### Finding the shear strain between [100] and [001] at which BaSrHf2O6 (P4/mmm) reaches a target band gap

For BaSrHf2O6 (P4/mmm), we look for the shear strain between [100] and [001] that brings the band gap to 6.53 eV, within 0.02 eV. The runs are done with GLLB-SC in GPAW 26.7.0. The geometries are those obtained by relaxing each crystal with PBEsol. Runs can only be done at 0, +1.5, +3 and +4.5 %. Nothing in between is available.

Starting at +3 %, the calculation returns 6.56 eV. With the value too high and no trend from one run, the next calculation at +1.5 % gives 6.64 eV. The last step went the wrong way, so the next run is at +4.5 %, on the other side. It gives 6.47 eV. The target lies between the results for +3 % and +4.5 %, two neighbouring settings, but neither result is within the tolerance. The closest is +3 %, with 6.56 eV. A straight line between the two results reaches 6.53 eV at about +3.5 %.